# Setting the density of Cs2SnPbCl6 (P4/mmm) by adjusting the biaxial strain in the (001) plane

The density of Cs2SnPbCl6 (P4/mmm) should come to 3.73 g/cm³, within 0.01 g/cm³. Runs with PBE in SIESTA search for the biaxial strain in the (001) plane that gives it. Calculations can be done at -2, -1, 0, +1 and +2 % and at no other settings.

Starting at -1 % gives 3.79 g/cm³. The current result is too high. This points to 0 %, because stretching a crystal usually lowers its density, and the run at 0 % gives 3.73 g/cm³. This meets the target of 3.73 g/cm³ within tolerance, and no further runs are needed.